Finding a crystal with a target defect formation energy among hafnium interstitials

The task is to find, among 13 hafnium interstitials, a crystal with a defect formation energy of 7.8 eV within 0.3 eV. We calculate one candidate after another with PET-OMat-S, using UPET. The table below lists the maximum shift of a host atom for each candidate, taken from earlier calculations.

```
candidate   crystal structure                             defect  max. shift of a host atom (Å)
HfGe2                    Cmcm  Hf interstitial, cell of 31 atoms                          0.518
ZrHf4C5                  C2/m  Hf interstitial, cell of 31 atoms                          0.512
Ba2ZrHfO6               Fm-3m  Hf interstitial, cell of 41 atoms                          0.603
ZrHfCN                    R3m  Hf interstitial, cell of 29 atoms                          0.518
HfPtBi                   I4mm  Hf interstitial, cell of 28 atoms                          1.636
HfH2                   I4/mmm  Hf interstitial, cell of 25 atoms                          1.077
ZrHfC2                   R-3m  Hf interstitial, cell of 29 atoms                          0.457
Hf2TiNiSi8                 Pm  Hf interstitial, cell of 25 atoms                          1.347
HfPtSi                   Pnma  Hf interstitial, cell of 25 atoms                          2.067
Zr4HfC2N3                R-3m  Hf interstitial, cell of 31 atoms                          0.646
YZr2Hf                   P3m1  Hf interstitial, cell of 49 atoms                          2.344
HfAgGe                 I4/mmm  Hf interstitial, cell of 31 atoms                          3.437
Hf                        fcc  Hf interstitial, cell of 28 atoms                          1.261
```

Among hafnium interstitials, a larger maximum shift of a host atom mostly goes with a lower defect formation energy, according to earlier results. This guides which candidate I pick next.

The first candidate is the Hf interstitial in HfAgGe, and its defect formation energy is 3.1 eV. Because the result is too low, we move to a smaller maximum shift of a host atom and choose the Hf interstitial in HfPtSi (2.067 Å). Its result is 7.9 eV. The search stops here, after two runs, because this crystal meets the target closely enough.